The aim of this search is to find the share of Ni replaced by Ru at which the lattice parameter a of NiSi2 (fluorite) reaches 5.43 Å, within 0.01 Å. The question is answered with PET-OMat-S calculations in UPET. Runs can be carried out only at 0, 25, 50, 75 and 100 %, so the answer has to be found among these settings.

Starting at 75 %, the calculation returns 5.62 Å. The result so far is too high, but with only one point the direction of change is not yet known. A second run at 100 % gives 5.68 Å. The direction of the last step was wrong, and so the next setting is taken on the other side. At 25 %, the calculation gives 5.49 Å. A linear estimate from the last two points puts the target at roughly 1 %. The next run is therefore made at 0 %, the nearest available setting, and gives 5.43 Å. With this result the target of 5.43 Å is met within the tolerance, and the search ends.